Crystals of space group Pm that contain sulfur: selection by minimum direct gap

Among 10 crystals of space group Pm that contain sulfur, one is sought whose minimum direct gap equals 0.43 eV within 0.04 eV. Each candidate is calculated in turn with LDA in SIESTA. From earlier calculations, the mean nearest-neighbour distance is known for every candidate. The values are shown below.

| candidate | mean nearest-neighbour distance (Å) |
|---|---|
| ZrHf3Se2S6 | 2.5274 |
| Sn2Pb2Se3S | 2.7783 |
| Zn5HgS6 | 2.3256 |
| W4SeS7 | 2.4033 |
| Al8Te3Se3S2 | 2.4388 |
| Ge4Te2SeS | 2.5798 |
| Ga8Te3Se3S2 | 2.4387 |
| W2Mo2Se7S | 2.4937 |
| GePbSeS | 2.7192 |
| Mo4TeSe6S | 2.5077 |

Among crystals of space group Pm that contain sulfur, a larger mean nearest-neighbour distance has mostly gone with a smaller minimum direct gap in earlier results, and the search makes use of this.

The first calculation is made for W4SeS7 and yields 1.36 eV. Since the result is above the target, a crystal with a larger mean nearest-neighbour distance is chosen next. This is GePbSeS, whose mean nearest-neighbour distance is 2.7192 Å, and its result is 0.38 eV. The result lies below the target, so the search turns to Ge4Te2SeS, whose mean nearest-neighbour distance of 2.5798 Å is smaller. Its calculated value is 0.42 eV. This crystal meets the target of 0.43 eV within the tolerance, and the search ends after three runs.